The question is which of 12 crystals of space group Amm2 that contain carbon has a Young's modulus within 10 GPa of 240 GPa. MACE-MPA-0 calculations in MACE are done for one candidate at a time.

The table below lists the formation energy of each candidate, taken from earlier calculations.

| candidate | formation energy (eV/atom) |
|---|---|
| TaCr2CN2 | −0.43 |
| Ti3MoCN3 | −1.24 |
| TaW2CN2 | −0.41 |
| Hf4Ti4CN7 | −1.70 |
| Si3Ge3SnC | 0.21 |
| Ti4Cr4CN7 | −1.00 |
| W3MoC4 | −0.11 |
| TaMo2CN2 | −0.47 |
| GeSn4C3 | 0.71 |
| Hf3VCN3 | −1.45 |
| GePb4C3 | 1.20 |
| Si12GeSnC10 | −0.01 |

The choice was guided by earlier results for crystals of space group Amm2 that contain carbon, in which a higher formation energy mostly comes with a lower Young's modulus.

Starting with TaCr2CN2, the calculated Young's modulus is 350 GPa. The result is too high, so a crystal with a higher formation energy is chosen next: Si12GeSnC10, with −0.01 eV/atom. It gives 243 GPa. The search ends here, as this crystal fits the target. In total, two runs were made.